In this exercise, the density of 11 crystals of three elements is calculated one at a time with SevenNet-l3i5 in SevenNet until one comes within 0.200 g/cm³ of 8.228 g/cm³. Below, the known mean atomic mass of each candidate is listed:

```
candidate,structure,mean atomic mass (u)
GeSnO4,Cmmm,42.6
AlGaCu6,Pmm2,59.7
TiMnO3,R-3,30.2
NaCrSe2,R-3m,58.2
Ta2CuO6,Cmmm,57.9
Na2NiO2,Immm,27.3
HfCdO3,R-3,67.8
ZrTi2C,Cmmm,49.7
ZnPtO3,Cmcm,61.7
YOF,half-Heusler,41.3
CrAlMo,I4mm,58.3
```

The choice is guided by earlier results for crystals of three elements, where a higher density is mostly found together with a higher mean atomic mass. As a first candidate, YOF gives 5.112 g/cm³. Since the result is too low, we pick a crystal with a higher mean atomic mass, namely ZnPtO3 (61.7 u), and get 9.512 g/cm³. Drawing a straight line through the last two results gives a mean atomic mass of about 55.7 u. The closest remaining candidate is Ta2CuO6, at 57.9 u, which gives 8.199 g/cm³. That is within the tolerance, so this crystal is the answer, found after three runs.